Finding the pressure that gives Al6Sb2As3P (P3m1) a target lattice parameter c

We want the lattice parameter c of Al6Sb2As3P (P3m1) to come to 20.0828 Å, give or take 0.0300 Å, and we look for the pressure that does this. Each run is a PBE calculation in VASP. Our choice is restricted to 0, 2, 4 and 6 GPa, because these are the only settings at which a run can be done.

We begin with 0 GPa, which gives 20.4394 Å.

So far the result is too high. We know that pressure usually shortens the lattice parameters, and this tells us which side to move to. The next setting is 2 GPa, and it gives 20.2446 Å.

Fitting a straight line through the last two results gives about 3.7 GPa. The next run is at 4 GPa, as close as we can get, and it gives 20.0744 Å.

With this, we are within the tolerance of the target, and no further runs are needed.